The pressure at which TaCo3 (R-3m) reaches the shortest interatomic distance I was after

At which pressure does the shortest interatomic distance of TaCo3 (R-3m) come to 2.391 Å, within 0.001 Å? I tried to answer this with PBEsol calculations in the unnamed plane-wave code. I could only run the calculations at -2, -1, 0, 0.3, 0.7, 1.5, 5, 7.5 and 10 GPa, so the answer has to come from those settings.

I began with 0.7 GPa, which gives 2.402 Å. So far the value was too high. It is well established that pressure usually brings the atoms closer together, so the next setting to try was 5 GPa, and it gave 2.391 Å. This falls within the tolerance, and I stopped there.